A crystal with a chosen electronic permittivity among crystals of space group I-42d

To find, among 9 crystals of space group I-42d, the one with an electronic permittivity of 4.09, within 0.20, I calculated the candidates one by one using PBEsol in VASP. Earlier calculations give the minimum direct gap for every candidate, and I have collected these in the following table.

```
candidate,minimum direct gap (eV)
CaGeN2,2.76
CuBS2,1.63
CO2,7.99
SiO2,5.78
GeO2,4.02
YGaN2,2.47
AlAgS2,1.83
KGaSe2,1.73
SnO2,2.31
```

The choice was guided by earlier results for crystals of space group I-42d, where those with a larger minimum direct gap mostly have a lower electronic permittivity.

My first choice was SiO2, and its electronic permittivity turned out to be 2.22. Since the result was below the target, I moved to CaGeN2, with a smaller minimum direct gap of 2.76 eV, and got 5.66. A straight line through the last two results puts the target at a minimum direct gap of about 4.14 eV. Of the crystals left, GeO2 comes nearest, at 4.02 eV, and it gave 2.79. We have now finished three runs without finding a suitable crystal. Taken together, the search rule and the results suggest a minimum direct gap somewhere between 2.76 eV and 4.02 eV, with 4.09 as the value we were after, but there is no candidate left to try in that range. For reference, the closest value came from GeO2, which gave 2.79.